Here is a search problem. Which of these 11 crystals that contain aluminium has a band gap of 2.326 eV to within 0.090 eV? We answer it with Quantum ESPRESSO at the PBE level, one candidate after another. Each candidate's mean atomic mass is known in advance and listed here.

\begin{tabular}{lrr}
\hline
candidate & structure & mean atomic mass (u) \\
\hline
Li2Al3CuO6 & C2/m & 21.20 \\
Al5Ga3N8 & Cm & 28.51 \\
Al2InP2N & I-4m2 & 40.79 \\
TiAl4Co & R-3m & 35.79 \\
Al7As5P2 & R3m & 44.67 \\
AlRuN & P4/nmm & 47.35 \\
YAl2InN4 & Pm & 39.21 \\
Zr4AlGeC2 & P-6m2 & 61.07 \\
Zr2Al3Tl3 & P-4m2 & 109.57 \\
Sc2AlInN4 & I-4m2 & 35.97 \\
HfTa2NbAl2Co6 & P3m1 & 86.74 \\
\hline
\end{tabular}

Among crystals that contain aluminium, a higher mean atomic mass has mostly gone with a smaller band gap in earlier results, which tells us where to look.

As a first try we take Zr2Al3Tl3. The calculated band gap is 0.000 eV. Since the result is too low, AlRuN comes next. Its mean atomic mass of 47.35 u is lower. The calculation gives 0.000 eV. Being below the target, the result points to a lower mean atomic mass. For Li2Al3CuO6 (mean atomic mass 21.20 u), the calculation gave 2.272 eV. That matches the target of 2.326 eV, so the search ends with this crystal.